The task is to find the biaxial strain in the (10-10) plane that brings the strain normal to the plane of InGaZnO4 (R3m) to −1.123 %, within 0.100 %. Each run is a calculation with r2SCAN in VASP 6.6.1. Calculations are available only at the following settings: -1, -0.5, +0.5 and +1 %.

The first setting is +0.5 %. It gives −0.535 %.
The current value is too high. We recall that a crystal that is stretched in a plane usually gets thinner across it. This points to +1 % as the next setting, and the calculation gives −1.054 %.
This lies within the tolerance of the target, so the search ends.